## Finding the biaxial strain in the (100) plane that gives Ti2Mo2CN (Imm2) a chosen mean nearest-neighbour distance

Our question: at what biaxial strain in the (100) plane does the mean nearest-neighbour distance of Ti2Mo2CN (Imm2) reach 2.037 Å, within 0.001 Å? We answer it with PBEsol calculations in VASP. Keep in mind that we cannot pick any setting we like. Runs exist for -1.6, -0.8, 0, +0.8 and +1.6 % and nothing else.

First try: -0.8 %. This gives 2.023 Å. Physics tells us that stretching a crystal usually moves its atoms apart. The value is too low, so we step to 0 %. The result is 2.030 Å.

Draw a straight line through the last two runs. It reaches the target at about +0.80 %. The nearest available setting is +0.8 %. It gives 2.037 Å. This is close enough to the target of 2.037 Å. We stop here.